In this exercise, the pressure is varied until the minimum direct gap of GaN5O14 (I-4) equals 1.611 eV within 0.020 eV. The values are calculated with LDA using Quantum ESPRESSO. All structures entered the calculations in the form obtained from an earlier relaxation with r2SCAN+D3(BJ). Calculations are available only at the following settings: 0, 1.5, 3 and 4.5 GPa.

A first calculation at 3 GPa gives a value of 1.919 eV. The value exceeds the target, but one run does not tell us which way to proceed. We therefore try 0 GPa, which gives 1.611 eV. This agrees with the target within the tolerance, and the search concludes.